## Selecting by bulk modulus among crystals of space group P3m1

Among 13 crystals of space group P3m1, I wanted to find one with a bulk modulus of 32 GPa, allowing 4 GPa. Rather than calculating all of them, I computed the bulk modulus with PET-OMat-S in UPET for one candidate after another. For each candidate I already have the mean nearest-neighbour distance from previous calculations, which the following table lists.

```
candidate      mean nearest-neighbour distance (Å)
CuAuSnBi                                      2.73
Al3CoAg                                       2.50
K3NaAg8                                       3.07
AlCo2Cu                                       2.49
Sr4AlGa3Si4H4                                 2.12
NiCuRh                                        2.54
CdHgSeS                                       2.62
Si6Ge7Pb2C                                    2.38
Cd6TeSe5                                      2.70
Al2BiP                                        2.50
Cd4Hg2Se5S                                    2.66
Ga2InSbAs2                                    2.59
Al3NiAg                                       2.49
```

Among crystals of space group P3m1, a larger mean nearest-neighbour distance has mostly gone together with a lower bulk modulus in earlier results, and I let this guide my choice.

For Cd4Hg2Se5S, the first candidate, I obtain 45 GPa.

Since the value exceeds the target, the next candidate should have a larger mean nearest-neighbour distance. I chose CuAuSnBi (2.73 Å) and obtained 70 GPa.

With CuAuSnBi the value went the wrong way, against the expected tendency. Clearly the mean nearest-neighbour distance does not settle the matter alone, and the search goes on. Since the value exceeds the target, the next candidate should have a larger mean nearest-neighbour distance. I chose K3NaAg8 (3.07 Å) and obtained 31 GPa.

The search is over: this is the crystal that meets the target of 32 GPa.